We seek, among 15 crystals that contain silicon, a crystal with a mean nearest-neighbour distance of 2.447 Å to within 0.040 Å. Each candidate is calculated in turn with r2SCAN, using the unnamed plane-wave code.

The candidates are listed below together with their mean atomic mass, which is known already.

| candidate | mean atomic mass (u) |
|---|---|
| Cu2SiSnP4 (I-4) | 49.72 |
| SiPb (NiAs type) | 117.64 |
| Ti3Cd2Ni3Si (Amm2) | 63.62 |
| ZrSiGe2O8 (Pmmm) | 32.71 |
| Co4Si3Ge (R3) | 49.08 |
| RuWSi (half-Heusler) | 104.33 |
| Si11Sn (R3) | 35.64 |
| Nb4WSi5 (R-3m) | 69.59 |
| BaMgSi3 (I-4m2) | 49.18 |
| ZrHf3Si2C2 (Pm) | 88.36 |
| ZrMoSi (Fmmm) | 71.75 |
| Si2N2O (Cmc2_1) | 20.04 |
| AlMo4SiN2 (P-6m2) | 58.36 |
| NbSi2 (P6_222) | 49.69 |
| PdPtSi2 (Pmc2_1) | 89.42 |

In earlier results for crystals that contain silicon, the mean atomic mass and the mean nearest-neighbour distance have mostly risen together, so that a higher mean atomic mass points to a larger mean nearest-neighbour distance. This serves as a guide for the search.

For the first candidate, ZrHf3Si2C2, the mean nearest-neighbour distance is found to be 2.352 Å.

As the last result is too low, we move to PdPtSi2, whose mean atomic mass is higher at 89.42 u, and obtain 2.425 Å.

This is the crystal that was sought, and the search ends here.